# Determination of the biaxial strain in the (100) plane at which MnFeNi2 (Imm2) attains a target volume per atom

To locate the biaxial strain in the (100) plane giving a volume per atom of 10.742 Å³ (within 0.010 Å³) for MnFeNi2 (Imm2), a series of PBEsol calculations was run in VASP 6.6.1. The grid of settings comprised -1, -0.5, 0, +0.5 and +1 % only.

The first run, at 0 %, gave 10.630 Å³. The run so far had given a value that was too low. The next setting, +1 %, was taken on the side indicated because stretching a crystal usually gives it more volume. It yielded 10.740 Å³. With this result inside the tolerance, the search ended.